### Finding a crystal with a given maximum zone-centre phonon frequency without LO shift among crystals of four elements

This section searches 14 crystals of four elements for one with a maximum zone-centre phonon frequency without LO shift of 193.67 cm⁻¹, to within 20.00 cm⁻¹. Candidates are calculated one at a time with PBEsol in the unnamed plane-wave code. The following table collects the mean nearest-neighbour distance of every candidate, taken from earlier calculations.

| candidate | structure | mean nearest-neighbour distance (Å) |
|---|---|---|
| AlIn6Sb4P3 | R3m | 2.627 |
| Mn3In2Re3C2 | Pmmm | 2.158 |
| Al3Ga2InP6 | P3m1 | 2.379 |
| ZnCu2GeSe4 | I-4 | 2.386 |
| CdCu2SiTe4 | Aem2 | 2.555 |
| Cu2GePbS4 | I-4 | 2.347 |
| Pd2Ru3Si3Ge2 | Cmmm | 2.565 |
| ZnAg2SiS4 | Pmn2_1 | 2.242 |
| HfNbMo2N4 | P3m1 | 2.155 |
| TaGaCd2Bi4 | Pmm2 | 2.757 |
| Ba2TiMoO6 | Fm-3m | 2.158 |
| GaInAsN | P3m1 | 2.236 |
| V3WSi2C2 | P3m1 | 2.162 |
| AlGa3In2Sb6 | P3m1 | 2.677 |

Earlier results suggest a useful rule for crystals of four elements: where the mean nearest-neighbour distance is larger, the maximum zone-centre phonon frequency without LO shift is mostly lower. The search followed this rule in choosing candidates.

The first candidate is AlGa3In2Sb6, and its maximum zone-centre phonon frequency without LO shift comes out as 313.92 cm⁻¹.

This is too high, so a crystal with a larger mean nearest-neighbour distance is tried next: TaGaCd2Bi4, whose mean nearest-neighbour distance is 2.757 Å. It gives 180.64 cm⁻¹.

This crystal therefore meets the target of 193.67 cm⁻¹, and no further candidates need to be examined.